## Solution: choosing the strain along [001] under uniaxial stress that gives As2H2C9S2Cl2 (P-1) its wanted uniaxial stress

Using PET-OMat-S+D3(BJ) in UPET, runs at several settings of strain along [001] under uniaxial stress are made until the uniaxial stress of As2H2C9S2Cl2 (P-1) lies within 0.090 GPa of 0.487 GPa. Runs can be done only at -3, -1.5, +1.5 and +3 %.

The first run, at −3 %, gives −0.757 GPa. Known from physics: more stretching needs more tensile stress. With the current value too low, the search moves to +1.5 % and obtains 0.526 GPa.

Since this lies within the tolerance of the target value, no further runs are needed. An interpolation between the runs puts exactly 0.487 GPa at about +1.36 %.